Of 11 crystals that contain oxygen, one was sought with a band gap of 5.659 eV, within 0.200 eV. The band gap was calculated candidate by candidate, using PBE+D3(BJ) in Quantum ESPRESSO 7.5. Before these runs, the structures had been relaxed using PBE. The table gives the known mean atomic mass of every candidate.

| candidate | structure | mean atomic mass (u) |
|---|---|---|
| Bi4PBrO4 | C2/m | 101.08 |
| LiBO2 | I-42d | 12.44 |
| SrSnO3 | cubic perovskite | 50.87 |
| Bi3SbAsClO4 | Cm | 92.31 |
| SiO2 | P6_222 | 20.03 |
| Al2GaInO6 | P-6m2 | 33.45 |
| Al2GaInO6 | Cm | 33.45 |
| MgO | wurtzite | 20.15 |
| GeSnO4 | Cc | 42.56 |
| GaInBi2O6 | P-6m2 | 69.85 |
| GaIn3O6 | R3 | 51.02 |

Previous results for crystals that contain oxygen had shown that the band gap was mostly smaller where the mean atomic mass was higher. This was used to pick candidates.

1. The search began with GaInBi2O6. Result: 1.371 eV.
2. To bring the value up toward the target, a lower mean atomic mass was tried: LiBO2, at 12.44 u, which gave 7.340 eV.
3. Result too high. Moved to a higher mean atomic mass with Al2GaInO6 (P-6m2) (33.45 u): 1.913 eV.
4. Linear estimate from the last two results: target at a mean atomic mass of about 18.95 u. Closest remaining candidate was SiO2 (20.03 u). Result: 5.567 eV.

Its result lay within the tolerance, so this was the crystal looked for. The search ended after four runs.